### Searching over share of Te replaced by I for a target maximum gap near the Fermi level in InTe (sheet)

Here we search for one setting. What share of Te replaced by I brings the maximum gap near the Fermi level of InTe (sheet) to 1.18 eV? We accept any result within 0.02 eV. The runs use GPAW 26.7.0 with PBE. Our choice is limited to 0, 5.56, 12.5 and 25 %. Any other setting is outside what we can compute.

The first run is at 25 %. It gives 0.94 eV.

The first run sat at the edge of the available settings. Its result was too low, so every remaining candidate lies on one side. We try 5.56 % and get 1.18 eV. The result lies within the tolerance. The search is over after two runs.